Our task is to find the biaxial strain in its plane for which the mean nearest-neighbour distance of GePbSe2S2 (single layer) comes to 2.568 Å, allowing a deviation of 0.001 Å. The calculations are done with PBE in VASP. The calculations can only be run at the following settings: 0, +0.8, +1.6 and +2.4 %.

The first run, at 0 %, gives 2.560 Å. The result so far is too low. Since stretching a crystal usually moves its atoms apart, the next setting should lie on the side that corrects this, so we ran +1.6 %, which gave 2.577 Å. A linear estimate from the last two runs puts the target at roughly +0.75 %. The nearest setting available is +0.8 %, and the run there yields 2.568 Å. The value is within the tolerance, which completes the search after three runs.

To see the runs side by side, the table below gives each of them in the order it was carried out.

```json
[
  {"strain (%)": 0, "mean nearest-neighbour distance (Å)": 2.560},
  {"strain (%)": 1.6, "mean nearest-neighbour distance (Å)": 2.577},
  {"strain (%)": 0.8, "mean nearest-neighbour distance (Å)": 2.568}
]
```